The aim is to find the pressure that brings the change in volume per atom of NbSnS2 (P6_3/mmc) to -5.286 %, within a tolerance of 0.200 %. The calculations are carried out with PET-OMAD-S in UPET 0.3.1. The accessible settings are limited to 1.5, 3, 4.5 and 6 GPa, and the answer is therefore confined to these values.

The initial run at 6 GPa returned -6.617 %.

Since the first run already sat at the end of the range and fell short of the target, the only settings left to test are on the opposite side. Setting 4.5 GPa was taken next and gave -5.210 %.

The result agrees with the target of -5.286 % within the tolerance, so no further runs are needed. The search took two runs.

For a result of exactly -5.286 %, interpolation between the runs indicates about 4.58 GPa.